This section describes a search: at which strain along [001] under uniaxial stress does the mean nearest-neighbour distance of Si3GeSnC3 (Pm) come to 1.9895 Å, within 0.0006 Å? The calculations were done with r2SCAN, using GPAW. For this question the available settings are -0.75, 0, +0.75 and +1.5 %. Intermediate values cannot be run.

Our starting point is 0 %, which gives 1.9852 Å. The result so far is too low, and stretching a crystal usually moves its atoms apart. On that basis the search continues with +0.75 %, which returns 1.9884 Å. We need to go further in the same direction, and +1.5 % gives 1.9913 Å. No setting reaches the target of 1.9895 Å within the tolerance. The neighbouring settings +0.75 % and +1.5 % give results on either side of it, but neither is close enough. The closest is +0.75 %, with 1.9884 Å. A straight line between the two results reaches the target at about +1.03 %.